One candidate at a time, the elastic constant C13 of 11 crystals of space group P3m1 is calculated with PET-MAD-S 1.6 in UPET until one comes to 33 GPa, within 2 GPa. The table lists the mean nearest-neighbour distance of every candidate, taken from earlier calculations.

```
candidate    mean nearest-neighbour distance (Å)
GeSn2Pb                                   2.7389
HgSnPN                                    2.2268
ScAl2BAs4                                 2.3428
Na2InBr2Cl                                2.9710
In2PN                                     2.2681
Mg3Zn3Se2S4                               2.4045
Hg6Se5S                                   2.6561
Ga5In3Sb8                                 2.6970
In3SbAsP                                  2.6280
Li6Mg5Al                                  2.8783
Ti2W3CN4                                  2.1442
```

Among crystals of space group P3m1, a larger mean nearest-neighbour distance mostly goes with a lower elastic constant C13, according to earlier results. The search uses this.

The search starts with Li6Mg5Al, which gives 11 GPa. To bring the value up, Hg6Se5S is taken next, with a smaller mean nearest-neighbour distance of 2.6561 Å. It gives 33 GPa. The target value 33 GPa is met by this crystal, and the search stops.